The question considered is which of 15 crystals of 5 elements reaches a band gap of 1.4 eV, with a tolerance of 0.1 eV. The band gap is computed candidate by candidate, with HSE06 in the unnamed code. The crystal structures were relaxed beforehand with r2SCAN. The mean atomic mass, known for all candidates, is given in the table below.

\begin{tabular}{lrr}
\hline
candidate & structure & mean atomic mass (u) \\
\hline
Lu2Sc2Ga2InN7 & Imm2 & 57 \\
NaLi2TaSe3S & Cm & 61 \\
Al4Ga2As3P2N & Cm & 46 \\
Ga2CuAgTe3Se & Cm & 97 \\
YSc2Ga2InN6 & Cm & 43 \\
Ga2CuAgTe3Se & P1 & 97 \\
Sr2Ca2BiSbO & I4mm & 86 \\
Al4GaInAs2P4 & C2 & 47 \\
CuAgHgSnSe4 & I-4 & 101 \\
ScGaSiGeO7 & P1 & 30 \\
Zn2AlAgSO3 & Cm & 43 \\
BaTa2Al2Pb3O12 & I4mm & 68 \\
GaIn3Sb2AsP & Pm & 95 \\
TiZnCu2Se2S2 & Fmm2 & 58 \\
CdCuAgSnSe4 & I-4 & 90 \\
\hline
\end{tabular}

Earlier results for crystals of 5 elements show that those with a higher mean atomic mass mostly have a smaller band gap. This guides the choice of the next candidate. The first calculation, for Al4GaInAs2P4, yields 2.1 eV. To bring the result down, a crystal with a higher mean atomic mass is chosen, namely TiZnCu2Se2S2 at 58 u, and it yields 1.3 eV. This value lies within the tolerance, which identifies the crystal sought. The search stops after two runs.